# Finding the pressure that gives TaMoC2 (R-3m) a chosen lattice parameter c

Let's find the pressure at which the lattice parameter c of TaMoC2 (R-3m) hits 15.16 Å, within 0.01 Å. We use VASP with PBE for each run. The settings we can run are 0, 3, 6 and 9 GPa, and those are the only ones available to us.

At 0 GPa, our first calculation comes out at 15.25 Å.
The value so far is too high. We know that pressure usually shortens the lattice parameters, so the next setting should be on the side this points to. That is 3 GPa, and it gives 15.20 Å.
From the last two runs, a linear estimate says about 5.4 GPa. We go to 6 GPa, as close as we can get, and the result is 15.16 Å.
That is within the tolerance, and the search stops after three runs.